This search looks for the strain along [11-20] under uniaxial stress that gives BiFeO3 (R3c) a transverse strain of 0.158 %, within 0.040 %. All runs use MACE-MPA-0 in MACE. The available settings are -1, -0.5, +0.5 and +1 %. No others can be run.

The first run is at -1 %. It gives 0.376 %.
The value so far is too high. It is known that a crystal that is stretched in one direction usually shrinks across it. So the next setting is -0.5 %. It gives 0.182 %.
Done. -0.5 %, with 0.182 %. Total: two runs.